The electron affinity of single layers: picking a crystal that meets a target

Here is a search problem. Which of these 9 single layers has an electron affinity of 4.5 eV to within 0.1 eV? We answer it with GPAW at the LDA level, one candidate after another. Keep in mind that the geometries come from an earlier relaxation with PBE. For each candidate, the band gap is known from earlier calculations and is shown in the table.

| candidate | band gap (eV) |
|---|---|
| Bi5SbS9 | 0.77 |
| ScBiS3 | 2.01 |
| WMoO4 | 1.02 |
| SnO | 2.84 |
| PbO | 2.40 |
| ZrHfTiS6 | 0.61 |
| Sb2S3 | 1.10 |
| ZnCdCl4 | 3.91 |
| CaCdCl4 | 3.83 |

This trend holds for single layers in earlier results: a larger band gap mostly comes with a smaller electron affinity. It helps us decide which candidate to try.

1. Our first calculation is for PbO, and it gives an electron affinity of 2.4 eV.
2. This is too low, so a crystal with a smaller band gap is chosen next: Bi5SbS9, with a band gap of 0.77 eV. It gives 5.6 eV.
3. From the last two results, a straight line points to a band gap of about 1.33 eV. Among those left, Sb2S3 is closest with 1.10 eV. The calculation gives 4.5 eV.

The result is close enough, so the search can stop here with this crystal.